**Screening crystals of space group P4/mmm by volume per atom**

Question: which of 10 crystals of space group P4/mmm reaches a volume per atom of 14.332 Å³, within 0.500 Å³? I answer it one calculation at a time, with PBEsol in SIESTA.

I already have the mean atomic mass for each candidate. It is listed here:

| candidate | mean atomic mass (u) |
|---|---|
| RbCu4Te3 | 90.31 |
| Sr5AlCd4 | 91.47 |
| KNaNb2O6 | 34.39 |
| Ta2NbVC4 | 69.22 |
| AlCuAg2 | 76.57 |
| Al5Ag | 40.46 |
| CdPtTeSe | 128.52 |
| BaTiAl2O6 | 33.52 |
| TiAlBi2O6 | 58.88 |
| TaAlCo2 | 81.45 |

Previous results for crystals of space group P4/mmm link mean atomic mass and volume per atom. Those with a higher mean atomic mass mostly have a larger volume per atom, and I choose on that basis. Ta2NbVC4 comes first. It gives 10.598 Å³. That is below the target. Next is RbCu4Te3, with a higher mean atomic mass of 90.31 u. Result: 23.187 Å³. A linear estimate gives a mean atomic mass of about 75.48 u. Among the remaining candidates, AlCuAg2 is closest with 76.57 u. It gives 14.949 Å³. The search did not find the crystal. I expect its mean atomic mass to be between 69.22 u and 76.57 u, given the results so far and the rule that guided the search. No untried candidate lies in that window. The nearest was AlCuAg2, at 14.949 Å³.